### Finding the biaxial strain in the (001) plane that gives Al2In3Sb3As2 (Imm2) a chosen volume per atom

At which biaxial strain in the (001) plane does the volume per atom of Al2In3Sb3As2 (Imm2) reach 30.66 Å³, within 0.03 Å³? Calculations with MACE-MPA-0 in MACE 0.3.16 answer this. A run can be set up at -2.25, -1.5, -0.75 and 0 %, but not at any other setting.

A first run at −0.75 % gives 30.49 Å³.

The current result is too low, and stretching a crystal usually gives it more volume. The search therefore continues with 0 %, which gives 30.66 Å³.

At 0 % the 30.66 Å³ target is reached, with 30.66 Å³. That took two runs.